## Finding the biaxial strain in the (001) plane for a set density in Sr2ZrO4 (I4/mmm)

The task is to find the biaxial strain in the (001) plane that brings the density of Sr2ZrO4 (I4/mmm) to 4.92 g/cm³, within 0.01 g/cm³. Each run uses r2SCAN in GPAW 26.7.0. Only the settings 0, +0.8, +1.6 and +2.4 % are available for this search.

The first run, at 0 %, gives 5.08 g/cm³. The current value is too high. It is known that stretching a crystal usually lowers its density. This points the search to +0.8 %, and the run there gives 5.02 g/cm³. A linear estimate from the last two runs puts the target near +2.13 %. The run at +2.4 %, the closest setting available, gives 4.91 g/cm³. This lies within the tolerance, so the search stops here.